The question addressed was at what biaxial strain in the (0001) plane the density of Mg2ZnO3 (P-6m2) would be 4.091 g/cm³, with a tolerance of 0.005 g/cm³. It was answered by a series of r2SCAN calculations in VASP. Runs were possible only at the following settings: -1, -0.5, 0, +0.5 and +1 %.

The initial setting was 0 %, for which 4.046 g/cm³ was obtained. The current value was too low, and because stretching a crystal usually lowers its density, the search turned to the side this implied. At −1 % the result was 4.093 g/cm³. This met the target of 4.091 g/cm³ within the tolerance, and no further runs were made.